## Reaching a target Fermi velocity in Rh (fcc) by adjusting the biaxial strain in the (001) plane

At what biaxial strain in the (001) plane does the Fermi velocity of Rh (fcc) come to 6.182 ×10⁵ m/s, within 0.010 ×10⁵ m/s? Calculations with vdW-DF-C09 in SIESTA answer this. The available settings are limited to -3, -2, -1 and 0 %.

Our first try is at 0 %, which gives 6.149 ×10⁵ m/s. The value from the first run, made at one end of the range of settings, is too low. The remaining candidates all lie on one side of it. Taking -1 % next, we get 6.221 ×10⁵ m/s. Between the neighbouring settings -1 % and 0 %, the results bracket the target of 6.182 ×10⁵ m/s, but neither lies within the tolerance. So no available setting works here. The nearest is 0 %, giving 6.149 ×10⁵ m/s, and a straight line between the two results suggests the target would be met at about -0.5 %.